**The thickness of a film with (010) faces at which Zn2SeS (Cm) attains a prescribed electron affinity**

The aim is to determine the thickness of a film with (010) faces at which the electron affinity of Zn2SeS (Cm) reaches 2.92 eV to within 0.02 eV. The question is addressed through calculations with PBE0@PBE in GPAW. Structural relaxation had been carried out beforehand with PBEsol, and the resulting structures were used without further change. Runs were possible at 3.9, 5.8, 7.8 and 9.7 Å only, and the discussion below is confined to these settings.

The search begins at 3.9 Å, where the result is 2.53 eV. The value obtained at the extreme setting used first is too low. This leaves only the settings on one side to be examined, beginning with 7.8 Å, for which the calculation gives 2.87 eV. Although the change went the right way, it fell short of the target, so the setting is advanced to 9.7 Å. The result there is 2.92 eV. This is sufficiently close to the target value of 2.92 eV, and the search ends here.